We want to find the thickness of a film with (100) faces at which Cd3SeS2 (Imm2) has an electron affinity of 3.73 eV, to within 0.03 eV. The calculations are done with r2SCAN in the unnamed plane-wave code. No settings other than 4.2, 6.3, 8.4 and 10.4 Å can be used for a run.

At 8.4 Å, the first calculation gives 4.18 eV.

The value is above the target. A single run does not show the direction, so we try 10.4 Å next and obtain 4.24 eV.

Since the result moved away from the target, we switch sides and run at 6.3 Å, which yields 3.97 eV.

Right direction, not far enough. A run at 4.2 Å gives 3.72 eV.

This lies within the tolerance around the target of 3.73 eV, so the search ends after four runs.